This section records a search for the pressure that brings the maximum atomic spin moment of NaMo2O4 (I4_1/amd) to 0.687 μB, with a tolerance of 0.010 μB. All runs use PBEsol in Quantum ESPRESSO 7.5. Calculations are available only at the following settings: 0, 3, 6 and 9 GPa.

The first setting tried is 0 GPa, and the value there is 0.860 μB.
The first run was made at a setting at one end of the range, and its value was too high, so only settings on one side remain. The next run therefore uses 3 GPa, which gives 0.767 μB.
On a straight line through the two latest runs, the target falls at about 5.6 GPa. At 6 GPa, the nearest setting, the value is 0.688 μB.
The run at 6 GPa gives 0.688 μB, which lies within the tolerance. The search ends here, after three runs.